The question is at which biaxial strain in the (100) plane the volume per atom of NbAlO4 (C2/m) equals 12.204 Å³, to within 0.030 Å³. It is answered by PET-OMAD-S calculations carried out in UPET. Runs are available only at the following settings: 0, +1.5, +3 and +4.5 %.

Starting at 0 %, the result is 11.773 Å³.

Because stretching a crystal usually gives it more volume, and the value obtained so far is too low, the search moves to +1.5 %. This run gives 11.975 Å³.

The last two results, joined by a straight line, put the target near +3.2 %. The run is made at +3 %, the closest available setting, and gives 12.185 Å³.

This value lies within the tolerance around the target of 12.204 Å³, so the search stops here.

Each run described above appears below, ordered by time of execution.

| strain (%) | volume per atom (Å³) |
|---|---|
| 0 | 11.773 |
| 1.5 | 11.975 |
| 3 | 12.185 |